Target: a mean nearest-neighbour distance of 2.4567 Å, within 0.0100 Å, from a pool of 12 crystals that contain sulfur. Each run covers one candidate, using PET-OMat-S+D3(BJ) in UPET. The candidates and their known mean atomic masses are as follows.

| candidate | structure | mean atomic mass (u) |
|---|---|---|
| Sb2S3 | R-3m | 67.9 |
| ScGaS3 | P3m1 | 42.2 |
| Mo4Se3S5 | P3m1 | 65.1 |
| Zn2CdHgS4 | P3m1 | 71.5 |
| ZnCd3S4 | P-43m | 66.4 |
| WMo3S8 | P-6m2 | 60.7 |
| W2MoS6 | Cm | 72.9 |
| RuS2 | Pnnm | 55.1 |
| Na2Bi2SeS3 | Imm2 | 79.9 |
| Al6Se5S | Cm | 49.1 |
| W3MoS8 | P-6m2 | 75.3 |
| SrAl2S4 | Cccm | 38.5 |

Earlier results for crystals that contain sulfur show that those with a higher mean atomic mass mostly have a larger mean nearest-neighbour distance. This guides the choice of candidates. A first run on RuS2 yields 2.2427 Å. Since the result falls short, the next pick has a higher mean atomic mass: W3MoS8 at 75.3 u, yielding 2.4047 Å. A straight line through the last two results puts the target at a mean atomic mass of about 81.8 u. Of the candidates left, Na2Bi2SeS3 comes nearest with 79.9 u, and it gives 2.8058 Å. In short, no crystal was found for the target of 2.4567 Å after three runs. Judging by the results and the search rule, the mean atomic mass should lie between 75.3 u and 79.9 u, and no candidate left untried lies there. The closest so far is W3MoS8's 2.4047 Å.